The aim was to find the biaxial strain in the (0001) plane that brings the mean nearest-neighbour distance of AlGa2InS6 (R3) to 2.456 Å, within 0.002 Å. The calculations used PET-OMat-S in UPET. No setting other than -1.2, 0, +1.2 and +2.4 % is accessible to the calculations.

The initial run at 0 % resulted in 2.424 Å. So far the result is too low. It is known that stretching a crystal usually moves its atoms apart. The search therefore moves to +2.4 %. There the value is 2.457 Å. This lies within the tolerance of the target value. No further runs are needed. Between the runs, the value of 2.456 Å would be reached at roughly +2.33 %.